Matching a wanted band gap among crystals of space group C2/m

Which of 11 crystals of space group C2/m has a band gap of 0.303 eV, within 0.040 eV? We calculate the band gap for one candidate at a time, with PW91 in FLEUR MaX-R8.1. Before these calculations, the structures had been relaxed with PBEsol. One property is known from the start: the mean atomic mass. The table lists it for every candidate.

| candidate | mean atomic mass (u) |
|---|---|
| Sc2InN3 | 41.1 |
| Ge3PbTe2Se2 | 104.8 |
| Ta3W4 | 182.6 |
| MgHgTe10 | 125.1 |
| TaAs2 | 110.3 |
| ScInN2 | 46.9 |
| ScGaN2 | 35.7 |
| ZrHfCu | 111.1 |
| W4Mo3 | 146.2 |
| Ba4Mg2P3Cl3 | 66.4 |
| ScAlN2 | 25.0 |

The choice follows a trend seen in earlier results for crystals of space group C2/m. In these crystals, the band gap mostly falls as the mean atomic mass rises. A higher mean atomic mass usually means a smaller band gap.

We start with ScInN2. The result is 1.300 eV. To bring the value down, we need a higher mean atomic mass. MgHgTe10 has 125.1 u and gives 0.000 eV. A linear estimate points to a mean atomic mass near 106.9 u. The nearest remaining candidate is Ge3PbTe2Se2, with 104.8 u. Its result is 0.297 eV. This crystal is the one that was sought, and the search stops.